One at a time, 13 crystals that contain sulfur are calculated with rev-vdW-DF2 in VASP until one shows a minimum direct gap of 0.6 eV, within 0.1 eV. Listed below is the mean nearest-neighbour distance of each candidate, taken from earlier calculations.

```
candidate            mean nearest-neighbour distance (Å)
WSeS (P-6m2)                                        2.48
Mg2Ga2Te2S3 (P-3m1)                                 2.45
MgPb2S3 (P-3m1)                                     2.81
Mo4TeSe4S3 (Pm)                                     2.48
TiSn4Se8S2 (P3m1)                                   2.67
W2TeSe2S (P3m1)                                     2.54
ZrHfSn2S8 (Pm)                                      2.55
PtSeS (P6_3mc)                                      2.46
Ge2Sb2Te4S (R3m)                                    2.89
W2SeS3 (P3m1)                                       2.45
Hg2SO4 (P2/c)                                       1.70
Al2SeS (P-6m2)                                      2.39
GeSnSe2S2 (Pm)                                      2.54
```

Earlier results for crystals that contain sulfur show that those with a larger mean nearest-neighbour distance mostly have a smaller minimum direct gap, which guides the choice among these candidates.

To begin with, ZrHfSn2S8 is calculated and yields 1.2 eV. With the result above the target, MgPb2S3 is chosen for its larger mean nearest-neighbour distance of 2.81 Å. It gives 0.9 eV. Too high a result calls for a larger mean nearest-neighbour distance, and Ge2Sb2Te4S, with 2.89 Å, gives 0.6 eV. The crystal thus meets the target within the tolerance, and the search ended.